One at a time, candidates from 11 crystals that contain scandium are calculated with PBEsol in the unnamed plane-wave code until one shows a maximum zone-centre phonon frequency without LO shift of 651.99 cm⁻¹, within 20.00 cm⁻¹.

From earlier calculations, the bulk moduli of the candidates are as follows.

| candidate | bulk modulus (GPa) |
|---|---|
| ScFe2 (cubic Laves) | 156.29 |
| ScGa2InO6 (P-3m1) | 191.03 |
| YSc2Ga2N5 (R-3m) | 204.09 |
| YSc4N5 (C2/m) | 199.59 |
| Sc2AsO (R-3m) | 123.20 |
| YScSi2O7 (C2) | 149.58 |
| LiScGe (P6_3mc) | 73.26 |
| Sc2BiF9 (Cmmm) | 84.03 |
| Sc2Ge (P6_3/mmc) | 87.20 |
| Sc2AlSi2 (Immm) | 106.44 |
| KScNb2O6 (P4/mmm) | 194.94 |

The choice of candidates rests on earlier results for crystals that contain scandium: in these, a higher bulk modulus usually comes with a higher maximum zone-centre phonon frequency without LO shift. For Sc2AsO, the first candidate, the calculated maximum zone-centre phonon frequency without LO shift is 346.43 cm⁻¹. Since the value is too low, ScGa2InO6 is chosen next for its higher bulk modulus of 191.03 GPa. It yields 666.68 cm⁻¹. With this result the search is complete after two runs, and this crystal is the one sought.